The study seeks the pressure at which Cs2SiF6 (Fm-3m) has a lattice parameter a of 8.488 Å, within 0.040 Å. We run r2SCAN in VASP to find it. Runs are available at 0, 2.5, 5 and 10 GPa and at no other setting.

We start at 5 GPa and obtain 8.419 Å.

It is known that pressure usually shortens the lattice parameters. As the present result is too low, the search continues with 2.5 GPa and finds 8.596 Å. No available setting meets the tolerance. The neighbouring settings 2.5 GPa and 5 GPa bracket the target of 8.488 Å, yet both miss it. Of the two, 5 GPa comes closest at 8.419 Å. Linear interpolation places the target at about 4.0 GPa.